Target: an in-plane stress of 2.97 GPa for MnFe2Ni5Pt4 (Pmm2), within 0.60 GPa. Setting varied: biaxial strain in the (100) plane. Method: LDA in the unnamed code. Values are available at -2, -1, +1 and +2 %. Other settings have no entries.

At -1 %, the first run gives -3.08 GPa.
Because more stretching needs more tensile stress, a value that is too low calls for a move to +1 %. The run with +1 % gives 2.72 GPa.
That is within the tolerance. In total the search took two runs.